We search 12 crystals that contain indium for a minimum direct gap of 0.211 eV, within 0.030 eV. The calculations use LDA in GPAW 26.7.0. One candidate is done at a time. The geometries come from an earlier relaxation with PBE+D3(BJ).

The mean atomic mass is known for all of them. It is listed below.

```
candidate,structure,mean atomic mass (u)
In2S3,R-3m,65.2
AlGaIn2Se3S,P3m1,74.4
In2SeS,P3m1,85.2
InCuCl4,P2/m,53.4
AlGa4In3S8,P3m1,56.7
In2SeS,C2/m,85.2
In2SeS,Pm,85.2
GaInTeSe,R3m,97.8
GaInS2,P-3m1,62.2
GaInS2,P3m1,62.2
InB3P2N2,Imm2,29.7
In2BrClO2,Pmm2,62.8
```

Earlier data on crystals that contain indium help here. Those with a higher mean atomic mass tend to have a smaller minimum direct gap. So the mean atomic mass points to the next candidate.

The search begins with AlGaIn2Se3S, whose minimum direct gap is 0.445 eV.

The result is above the target. So the next pick is In2SeS (P3m1), with a higher mean atomic mass of 85.2 u. It gives 0.250 eV.

Since the result is too high, the next candidate has a higher mean atomic mass. This is GaInTeSe, with 97.8 u. Its result: 0.199 eV.

The tolerance is met, so this is the crystal we wanted.